Candidates: 13 crystals that contain arsenic. Target: a minimum direct gap of 0.903 eV, within 0.100 eV. Method PBE, code ABINIT, one candidate per run.

Candidates and their mean nearest-neighbour distance, from prior calculations:

```
candidate  structure  mean nearest-neighbour distance (Å)
AlInAsP         Pmm2                                2.477
Ba2Li2AsP       Pmm2                                2.843
GaAlAs2        P-4m2                                2.483
K2Be2SbAs      P-6m2                                2.737
LuAsO4      I4_1/amd                                1.804
AlInAs2          R3m                                2.527
Ga5InAsP5       P3m1                                2.405
Al3As2P        I-4m2                                2.438
Li2ScAsS4       C2/m                                2.587
YAsO4       I4_1/amd                                1.812
Sr2Li2AsP       Pmm2                                2.751
Al4AsP3           Cm                                2.393
Ca2Li2AsP       Pmm2                                2.657
```

Earlier results for crystals that contain arsenic show that those with a larger mean nearest-neighbour distance mostly have a smaller minimum direct gap. This guides the choice. For AlInAs2, the first candidate, the minimum direct gap comes out as 0.346 eV. The value is below the target, so Al4AsP3 comes next. Its mean nearest-neighbour distance, 2.393 Å, is smaller, and its result is 1.735 eV. The straight line through the last two results reaches the target at a mean nearest-neighbour distance of about 2.473 Å, and AlInAsP (2.477 Å) is closest among those left. It gives 0.876 eV. It matches the target of 0.903 eV. Search complete after three runs.